Pressure required for a target mean nearest-neighbour distance in W3MoSe8 (Pmm2)

Target: a mean nearest-neighbour distance of 2.5301 Å for W3MoSe8 (Pmm2), to within 0.0010 Å. Variable: pressure. Calculations: SevenNet-l3i5+D3(BJ), SevenNet. Calculations are available only at 0, 1.5, 3 and 6 GPa.

An initial calculation at 6 GPa gives 2.5127 Å. The result is too low. The next setting, 1.5 GPa, was taken on the side indicated by the fact that pressure usually brings the atoms closer together. It gave 2.5297 Å. The deviation from the target 2.5301 Å is within the tolerance, so the search stops here.